**Search for the share of Si replaced by As at which Ti3NiSi4 (Pm) reaches a target lattice parameter a**

For Ti3NiSi4 (Pm), the share of Si replaced by As is varied until the lattice parameter a is 5.064 Å within 0.006 Å. All runs use PBE in VASP 6.6.1. No settings other than 0, 6.25, 12.5 and 25 % are available for runs.

The search starts at 25 %, with a result of 5.090 Å.

The result of the first run, made at an end of the range, is too high. Only settings on one side are left, and 12.5 % comes next, giving 5.066 Å. This meets the target within the tolerance. The search ends after two runs.